One candidate at a time, LDA calculations in ABINIT give the electron affinity of 9 single layers, until one reaches 4.3 eV within 0.1 eV. The geometries come from an earlier relaxation with PBE+D3(BJ). The table lists the band gap of every candidate, taken from earlier calculations.

```
candidate	band gap (eV)
WS2	1.9
WMoS4	1.8
BiSbBr6	2.5
WO2	1.4
InSe	1.5
GaSe	1.9
SnS2	1.4
WSe2	1.6
GaS	2.3
```

Among single layers, a larger band gap has mostly gone with a smaller electron affinity in earlier results, and the search uses this.

Starting with GaS, we obtain an electron affinity of 4.1 eV. Too low. The next candidate should have a smaller band gap, so we take WS2 (1.9 eV). Its result is 4.0 eV. The calculation for WS2 moved away from the target. The band gap is therefore not the only guide, but the search goes on. Since the value falls short of the target, WMoS4 follows, with a smaller band gap of 1.8 eV. It yields 4.3 eV. Its value matches the target of 4.3 eV within the tolerance, so this is the crystal the search looked for.